Finding a crystal with a given band gap among crystals of space group Cm that contain nitrogen

We look for a crystal with a band gap of 0.958 eV, within 0.060 eV, among 13 crystals of space group Cm that contain nitrogen. Each candidate is calculated separately with r2SCAN, using VASP.

The mean atomic mass is already known for each candidate and is listed in the following table.

| candidate | mean atomic mass (u) |
|---|---|
| MgSi2SnN4 | 31.9 |
| Zr3HfTiN5 | 57.0 |
| Al2GaIn5N8 | 50.6 |
| In6Sb3PN2 | 92.8 |
| Ga6Sb5N | 86.8 |
| Y2ScInN4 | 49.2 |
| In2B3P2N3 | 36.6 |
| Hf2Ti2CN3 | 63.3 |
| ScAl3B2N6 | 19.3 |
| VW3MoC4N | 76.0 |
| AlGaIn6N8 | 56.1 |
| Al3In2As4N | 62.4 |
| Al5GaP4N2 | 29.7 |

Earlier results for crystals of space group Cm that contain nitrogen show that those with a higher mean atomic mass mostly have a smaller band gap. This trend guides the choice of the next candidate. For Al3In2As4N, the first candidate, the result is 0.266 eV. Since the last result is too low, In2B3P2N3 is chosen next for its lower mean atomic mass of 36.6 u. The calculation gives 0.913 eV. This crystal is therefore the one that was looked for, and the search ends here.